The target is a volume per atom of 17.56 Å³ for Ta2ZnSn (Pmmm), with a tolerance of 0.03 Å³. We vary the biaxial strain in the (001) plane and compute each setting with PET-OMAD-S in UPET. We restrict the calculations to the settings -0.8, 0, +0.8 and +1.6 %, since the setup admits no others.

Starting at 0 %, we find 17.38 Å³. The current value is too low. Since stretching a crystal usually gives it more volume, the search moves to +0.8 %, which gives 17.55 Å³. This lies within the tolerance, and the search ends after two runs.